Which biaxial strain in the (100) plane gives Nb2O5 (C2/m) the effective electron mass I wanted

The question is at which biaxial strain in the (100) plane the effective electron mass of Nb2O5 (C2/m) reaches 0.698 mₑ, within 0.009 mₑ. I answered it with r2SCAN+rVV10 calculations in the unnamed plane-wave code. I can only run the calculations at -1.5, -0.75, 0, +0.75 and +1.5 %, so the answer has to come from one of those settings.

I started at 0 % and got 0.651 mₑ. The value is below the target, and with a single point I can't tell the direction, so I tried +0.75 % next, which gives 0.699 mₑ. That meets the target within the tolerance, after two runs. For exactly 0.698 mₑ, interpolation between the runs gives about +0.734 %.